This section searches 10 crystals of space group I4_1md that contain oxygen for one with a transverse speed of sound of 4.98 km/s, to within 0.08 km/s. Candidates are calculated one at a time with SevenNet-l3i5 in SevenNet 0.13.0.

The following table collects the mean nearest-neighbour distance of every candidate, taken from earlier calculations.

```
candidate  mean nearest-neighbour distance (Å)
HfVO4                                     1.96
InIrO4                                    1.98
TiSiO4                                    1.80
HfTiO4                                    1.99
GaIrO4                                    1.96
AlIrO4                                    1.91
HfGeO4                                    1.93
HfNbO4                                    2.05
TiVO4                                     1.93
SiCO4                                     1.42
```

Earlier results for crystals of space group I4_1md that contain oxygen indicate that a larger mean nearest-neighbour distance mostly goes together with a lower transverse speed of sound. The choice of candidates was based on this. The first calculation is made for GaIrO4 and gives 3.11 km/s. Since the result lies below the target, the next candidate should have a smaller mean nearest-neighbour distance. This is SiCO4, with 1.42 Å, and its calculation gives 4.99 km/s. Since this lies within the tolerance, the crystal in question is the one sought, and the search stops after two runs.